### Tuning the mean nearest-neighbour distance of HfTiO4 (Pmmm) by shear strain between [100] and [010]

The question here concerns HfTiO4 (Pmmm): for what shear strain between [100] and [010] is its mean nearest-neighbour distance equal to 1.9959 Å, within 0.0004 Å? I address it with PET-MAD-S 1.6, as implemented in UPET 0.3.1. Calculations are available only at the following settings: 0, +2.25, +4.5 and +6.75 %.

The run at 0 %, with which I began, gives 2.0018 Å.

I began at one end of the range of settings, and the result there was too high. All remaining candidates lie on the opposite side, so the second run uses +4.5 %. It gives 1.9958 Å. The result falls within the tolerance, and two runs were enough to reach it.